## Selecting the strain along [001] under uniaxial stress for a given density in MnFe2Ni5Pt4 (P4mm)

At which strain along [001] under uniaxial stress does the density of MnFe2Ni5Pt4 (P4mm) come to 13.67 g/cm³, within a tolerance of 0.01 g/cm³? Calculations with PBEsol, carried out in VASP, are used to answer this. Runs were possible at -3, -1.5, 0, +1.5 and +3 % only, and the discussion below is confined to these settings.

The search begins at 0 %, where the result is 13.78 g/cm³.

At +1.5 %, the calculation gives 13.71 g/cm³. This setting was selected because the preceding value was too high and because stretching a crystal usually lowers its density.

Drawing a straight line through the two most recent results, the target would be met at approximately +2.4 %. The calculation is therefore made at +3 %, the nearest available setting, and gives 13.64 g/cm³.

It follows that none of the available settings satisfies the criterion. The target of 13.67 g/cm³ lies between the values obtained at +1.5 % and +3 %, two neighbouring settings, but each deviates by more than the tolerance. The smaller deviation belongs to +3 %, at 13.64 g/cm³. By linear interpolation, the target would be reached at approximately +2.4 %.

The runs described above are collected in the table below, in the order in which they were carried out.

| strain (%) | density (g/cm³) |
|---|---|
| 0 | 13.78 |
| 1.5 | 13.71 |
| 3 | 13.64 |